Among 10 crystals of space group P1, the one with a band gap of 5.12 eV is to be found, to within 0.20 eV. The candidates are calculated one at a time in GPAW with PBE0@PBE. For the relaxation of the crystal structures, which was done before these calculations, PBEsol had been used. For all candidates, the mean atomic mass is known in advance. It is given in the table below.

<table>
<tr><th>candidate</th><th>mean atomic mass (u)</th></tr>
<tr><td>Si2GeSnO8</td><td>31.3</td></tr>
<tr><td>Zn4SiGe2SnN8</td><td>41.6</td></tr>
<tr><td>Al3GaPb2O8</td><td>49.5</td></tr>
<tr><td>HfSiCO6</td><td>35.0</td></tr>
<tr><td>SnO2</td><td>50.2</td></tr>
<tr><td>MgZnCd2Te2Se2</td><td>91.0</td></tr>
<tr><td>Li3AlGa2SO5</td><td>24.9</td></tr>
<tr><td>MgZnCd2TeSe3</td><td>84.9</td></tr>
<tr><td>SiSn3Se4S4</td><td>69.0</td></tr>
<tr><td>SiO2</td><td>20.0</td></tr>
</table>

Earlier results for crystals of space group P1 show that those with a higher mean atomic mass mostly have a smaller band gap. This is used to guide the choice of the next candidate.

A value of 2.65 eV is obtained for MgZnCd2TeSe3, the first candidate.

The value is too low. The next candidate is therefore SnO2, whose mean atomic mass of 50.2 u is lower, and 4.73 eV is found for it.

A straight line through the last two results puts the target at a mean atomic mass of about 43.7 u. Of the remaining candidates, Zn4SiGe2SnN8 comes nearest, with 41.6 u, and gives 3.74 eV.

With Zn4SiGe2SnN8, the search has moved away from the target, contrary to the rule of thumb. Mean atomic mass is thus only a rough guide, and further candidates are tried. A lower mean atomic mass should bring the value up, so Li3AlGa2SO5 is chosen, with 24.9 u. Its result is 5.25 eV.

The crystal that was sought has thus been found.